The task is to find a crystal with a shear modulus of 140.21 GPa, within 4.00 GPa, among 11 crystals that contain tantalum. The shear modulus of each candidate is computed separately with PET-MAD-S 1.6 in UPET 0.3.1.

Earlier calculations give the following values of formation energy for the candidates.

<table>
<tr><th>candidate</th><th>structure</th><th>formation energy (eV/atom)</th></tr>
<tr><td>TaW3CN3</td><td>P3m1</td><td>-0.412</td></tr>
<tr><td>Ta5W3</td><td>P2/m</td><td>-0.068</td></tr>
<tr><td>Ta2NbRu3</td><td>P4/mmm</td><td>-0.329</td></tr>
<tr><td>HfTaAl4</td><td>F-43m</td><td>-0.404</td></tr>
<tr><td>Ti2Ta2CN3</td><td>Pmm2</td><td>-1.432</td></tr>
<tr><td>Ti2Ta2Si3Ge</td><td>Pm</td><td>-0.385</td></tr>
<tr><td>Ta4Al3</td><td>P6/mmm</td><td>-0.313</td></tr>
<tr><td>TaNbW2</td><td>C2/m</td><td>-0.051</td></tr>
<tr><td>TiTa5C6</td><td>C2/m</td><td>-0.808</td></tr>
<tr><td>Ta2NbW2C5</td><td>R-3m</td><td>-0.341</td></tr>
<tr><td>TaNbPN</td><td>P1</td><td>-0.846</td></tr>
</table>

Earlier results for crystals that contain tantalum show that those with a higher formation energy mostly have a lower shear modulus. This guides the choice of the next candidate.

Start with TaNbW2. The result is 70.37 GPa. The result is below target, so a lower formation energy is called for. TiTa5C6 has -0.808 eV/atom and comes out at 151.34 GPa. The result exceeds the target. We therefore choose TaW3CN3, whose formation energy is higher (-0.412 eV/atom), and obtain 142.96 GPa. The search therefore ends with this crystal.